This section shows how to search a set of 11 films that contain strontium for a surface energy of 0.352 J/m², within 0.040 J/m². The surface energy of each candidate is calculated in turn with PET-MAD-S 1.6 in UPET.

We start from earlier calculations, which provide the mean nearest-neighbour distance of each candidate. The following table summarizes them.

```
candidate         crystal structure    film  mean nearest-neighbour distance (Å)
SrCaCu2P2(11-20)              P-3m1   6.0 Å                               2.4791
SrZnNF(100)                  P4/nmm   3.7 Å                               2.1843
SrZn2N2(11-20)                P-3m1   5.4 Å                               2.1271
SrCo2Ge2(101)                I4/mmm   3.7 Å                               2.3866
BaSr4(0001)                    R-3m  17.2 Å                               4.2612
SrSnP(100)                   P4/nmm   6.5 Å                               2.6251
SrCaBr4(11-20)                 R-3m   5.2 Å                               2.9180
Sr2MgB2O6(100)                 C2/m   3.9 Å                               1.6522
Ba2SrS3(001)                   Immm  13.2 Å                               3.0441
SrAl2GaSi(11-20)              P-3m1   6.3 Å                               2.6347
BaSrF4(100)                  P4/nmm   4.2 Å                               2.4426
```

For films that contain strontium, earlier results suggest a simple rule: where the mean nearest-neighbour distance is larger, the surface energy is mostly lower. We let this rule guide the search.

We begin with SrZn2N2(11-20). Its surface energy comes out as 1.251 J/m².

This is too high, so we next choose a crystal with a larger mean nearest-neighbour distance: BaSr4(0001), whose mean nearest-neighbour distance is 4.2612 Å. It gives 0.364 J/m².

Since the value lies within the tolerance, this is the crystal we set out to find. In total the search required two runs.